The question here is what pressure brings the mean nearest-neighbour distance of YSe (rock salt) to 2.845 Å, within 0.002 Å. Runs with r2SCAN in GPAW 26.7.0 are used to find it. The settings covered by the runs are 0, 1.5, 3 and 4.5 GPa. No other settings can be checked with this data.

The search starts at 0 GPa, where the result is 2.877 Å.

At this point the value is too high. The search continues on the side given by the fact that pressure usually brings the atoms closer together, which leads to 1.5 GPa and a result of 2.861 Å.

From a straight line through the last two points, the target lies at about 3.0 GPa. The run at 3 GPa, which is closest to that, gives 2.846 Å.

This is within the tolerance, and the search ends after three runs.